The minimum direct gap of SiPb2Se4 (P2_1/c) as a function of strain along [001] under uniaxial stress

At what strain along [001] under uniaxial stress does the minimum direct gap of SiPb2Se4 (P2_1/c) reach 1.71 eV within 0.01 eV? Runs with WC in GPAW 26.7.0 settle this. The calculations rest on structures relaxed earlier with r2SCAN. Calculations are available only at 0, +1, +2 and +3 %, so the answer must be chosen from these settings.

A first calculation at 0 % yields 1.77 eV. A value above the target at the extreme first setting leaves only the settings on one side. Of these, +2 % comes next and yields 1.71 eV. This meets the target: at +2 %, the value is 1.71 eV, found after two runs.